### The biaxial strain in the (10-10) plane at which TaWC2 (R-3m) reaches the target Fermi velocity

The task is to determine the biaxial strain in the (10-10) plane that brings the Fermi velocity of TaWC2 (R-3m) to 7.189 ×10⁵ m/s ± 0.020 ×10⁵ m/s, by calculations with PBE in GPAW. Runs can be performed at -4.5, -3, -1.5 and 0 % and at no other settings.

Run one is made at 0 % and gives 7.229 ×10⁵ m/s.

A value too high at the extreme setting leaves settings on one side only. Of these, -1.5 % comes next. Its result is 7.189 ×10⁵ m/s.

This meets the tolerance. The search is complete.